**Selecting from aluminium vacancies by defect formation energy**

The task is to find, among 14 aluminium vacancies, a crystal whose defect formation energy is 3.90 eV, with a tolerance of 0.40 eV. Each candidate is calculated in turn using SevenNet-l3i5+D3(BJ) in SevenNet 0.13.0.

Previous calculations provide the outward shift of the neighbours of each candidate, and the table below gathers them together.

\begin{tabular}{lrrr}
\hline
candidate & crystal structure & defect & mean outward shift of neighbours (Å) \\
\hline
Al3As2P & Imm2 & Al vacancy (next to 3 As and 1 P), cell of 53 atoms & -0.26 \\
AlIn3P4 & P-43m & Al vacancy, cell of 31 atoms & -0.13 \\
Al2O3 & R-3 & Al vacancy (site 1 of 3), cell of 39 atoms & 0.12 \\
AlGa2As3 & Imm2 & Al vacancy, cell of 29 atoms & -0.31 \\
LiAlO2 & R-3m & Al vacancy, cell of 63 atoms & 0.13 \\
SrAlGeH & P3m1 & Al vacancy, cell of 35 atoms & 1.02 \\
LaYAl2O6 & R32 & Al vacancy, cell of 39 atoms & 0.12 \\
AlGaIn2Sb4 & Cm & Al vacancy, cell of 31 atoms & -0.31 \\
Al3SbAs2 & P3m1 & Al vacancy (site 3 of 6), cell of 35 atoms & -0.25 \\
Sc2Al2InN5 & R3m & Al vacancy (site 1 of 2), cell of 39 atoms & 0.13 \\
AlGa2P3 & P3m1 & Al vacancy (site 2 of 2), cell of 47 atoms & -0.28 \\
AlN & wurtzite & Al vacancy, cell of 35 atoms & 0.19 \\
Al4TeSeS2 & P3m1 & Al vacancy (site 2 of 4), cell of 31 atoms & -0.06 \\
AlGaO3 & R-3 & Al vacancy, cell of 39 atoms & 0.17 \\
\hline
\end{tabular}

Earlier results for aluminium vacancies show that those with a larger outward shift of the neighbours mostly have a higher defect formation energy. This guides the choice of the next candidate.

First, the Al vacancy in LaYAl2O6 is calculated, giving 11.62 eV.

That is too high, so the next candidate is a crystal with a smaller outward shift of the neighbours: the Al vacancy in AlGa2As3, whose outward shift of the neighbours is −0.31 Å. It gives 2.40 eV.

Assuming a straight line through the last two results gives an estimated outward shift of the neighbours of −0.24 Å. Of the candidates still open, the Al vacancy in Al3SbAs2, with −0.25 Å, is closest. It gives 2.72 eV.

As the result lies below the target, the next choice is the Al vacancy in AlIn3P4, with a larger outward shift of the neighbours of −0.13 Å. It gives 3.78 eV.

This is the crystal that was sought, so the search stops after four runs.